## Screening platinum-doped crystals that contain antimony by change in volume per atom

The task is to find, among 8 platinum-doped crystals that contain antimony, one with a change in volume per atom of 0.571 % ± 0.090 %. Candidates are calculated one by one with PBEsol in VASP.

For each candidate, the distance to the site's neighbours is already known from earlier calculations. The values follow.

```
candidate   crystal structure                      defect  mean distance to neighbours (Å)
LiZn3SbO6                R-3c  Pt-doped, cell of 44 atoms                           2.4104
PdSb                NiAs type  Pt-doped, cell of 32 atoms                           2.7548
Rb3Au3Sb2                R-3m  Pt-doped, cell of 32 atoms                           2.6102
Cu3SbS4                 I-42m  Pt-doped, cell of 32 atoms                           2.3107
MnNiSb           half-Heusler  Pt-doped, cell of 24 atoms                           2.6235
Y2CoAgSb2                 R3m  Pt-doped, cell of 24 atoms                           2.8219
RuSb2                    Pnnm  Pt-doped, cell of 24 atoms                           2.6738
Sc2Ni2BiSb                R3m  Pt-doped, cell of 24 atoms                           2.7111
```

In platinum-doped crystals that contain antimony, distance to the site's neighbours and change in volume per atom mostly move in opposite directions, according to earlier results. So a larger distance to the site's neighbours points to a smaller change in volume per atom. This guides the choice.

The search starts with Pt-doped Sc2Ni2BiSb. The result is 1.911 %. The value is too high. So the next pick is Pt-doped Y2CoAgSb2, whose distance to the site's neighbours is larger, at 2.8219 Å. It gives −0.394 %. The linear estimate from the last two results is a distance to the site's neighbours of about 2.7755 Å. Among the remaining candidates, Pt-doped PdSb is nearest, with 2.7548 Å. The result is 0.127 %. Nothing was found in three runs. By the search rule and the results so far, the distance to the site's neighbours of the wanted crystal lies between 2.7111 Å and 2.7548 Å. No candidate left to try falls there. The closest was Pt-doped PdSb's, 0.127 %.